At which pressure does the lattice parameter c of HfTi2NbSi4 (Pmmm) reach 7.5525 Å, within 0.0020 Å? I answer this with r2SCAN calculations in VASP 6.6.1. Runs are available at 0, 2.5, 5, 7.5 and 10 GPa and at no other settings.

The first run, at 0 GPa, gives 7.5581 Å.

My current result is too high, and pressure usually shortens the lattice parameters. I therefore chose 2.5 GPa and obtained 7.5521 Å.

The value is close enough to 7.5525 Å, so I end the search after two runs.